Of 13 crystals that contain scandium, one is sought whose minimum direct gap is 1.66 eV, within 0.10 eV. Runs use LAK in VASP 6.6.1, one candidate after another. Values of mean nearest-neighbour distance for the candidates come from earlier calculations and are given below.

| candidate | structure | mean nearest-neighbour distance (Å) |
|---|---|---|
| Sc2Ge2O7 | C2/m | 1.81 |
| ScInN2 | P4/mmm | 2.30 |
| ScHO2 | Pa-3 | 1.45 |
| Sc2Si2O7 | C2/m | 1.71 |
| Sc2Sn2O7 | C2/m | 1.98 |
| YSc2N3 | C2/m | 2.30 |
| SrSc2TiO6 | R32 | 1.99 |
| Sc2GaN3 | C2/m | 2.19 |
| KScHf2O6 | I-42m | 2.16 |
| Sc4InN5 | I4/m | 2.23 |
| YSc2Al2N5 | R3m | 2.19 |
| ScGa2N3 | Immm | 2.12 |
| ScBiO3 | R3c | 2.12 |

For crystals that contain scandium, earlier results link a larger mean nearest-neighbour distance with a smaller minimum direct gap in most cases. That trend steers the choice of candidate.

1. The search starts with ScHO2, whose minimum direct gap comes out at 4.67 eV.
2. That is too high, so next comes a crystal with a larger mean nearest-neighbour distance: SrSc2TiO6, at 1.99 Å. It gives 2.47 eV.
3. Too high. The next candidate should have a larger mean nearest-neighbour distance, so ScGa2N3 (2.12 Å) is tried. It gives 2.37 eV.
4. Above the target, so the search moves to a larger mean nearest-neighbour distance. Sc4InN5, with 2.23 Å, gives 2.02 eV.
5. Since the value is too high, ScInN2 is chosen for its larger mean nearest-neighbour distance of 2.30 Å. Its result is 1.57 eV.

Having found the crystal that meets the target, the search stops after five runs.